Finding the share of V replaced by Sn that gives VO2 (rutile) a chosen lattice parameter c

Our task concerns VO2 (rutile). We look for the share of V replaced by Sn at which its lattice parameter c is 3.23 Å, within 0.01 Å. The calculations use CHGNet 0.3.0 and run in the chgnet package. Only the following settings can be chosen for a run: 25, 50, 75 and 100 %.

The first run is at 50 %. It gives 3.11 Å. The target is higher than this. With only one run, the direction is unknown. So we also calculate at 75 %, which yields 3.20 Å. We moved in the right direction, but not far enough. The next run is further on, at 100 %. It gives 3.23 Å. This value lies within the tolerance. The search ends after three runs.